Selecting the biaxial strain in the (10-10) plane for a given density in InN (wurtzite)

For InN (wurtzite), the biaxial strain in the (10-10) plane is to be found at which the density equals 6.824 g/cm³ within 0.009 g/cm³. To this end, a series of calculations is performed in VASP with PBE. Runs were possible at -2.25, -1.5, -0.75 and 0 % only, and the discussion below is confined to these settings.

The first calculation, at 0 %, gives 6.647 g/cm³.

At −0.75 %, the calculation gives 6.704 g/cm³. This setting was selected because the preceding value was too low and because stretching a crystal usually lowers its density.

From the last two runs, a linear estimate gives about −2.33 %. Of the available settings, −2.25 % lies closest, and it yields 6.822 g/cm³.

The deviation from the target is within the tolerance. The search is accordingly complete after three runs.